The minimum direct gap of AlGaIn2O6 (Cm) depends on the biaxial strain in the (010) plane. Runs with PBEsol in GPAW 26.7.0 are used to find where it comes to 1.87 eV, within 0.01 eV. The crystal structures had been relaxed with r2SCAN before these calculations. Runs can only be done at -0.5, 0, +0.5 and +1 %. Nothing in between is available.

At 0 %, the first calculation yields 1.89 eV. The value is above the target. To find the direction, a second run is made at +0.5 %, giving 1.83 eV. Neither 0 % nor +0.5 %, adjacent among the available settings, gives a result within the tolerance, although their results enclose 1.87 eV. The closer of the two is 0 % with 1.89 eV. A linear estimate places the crossing at about +0.17 %.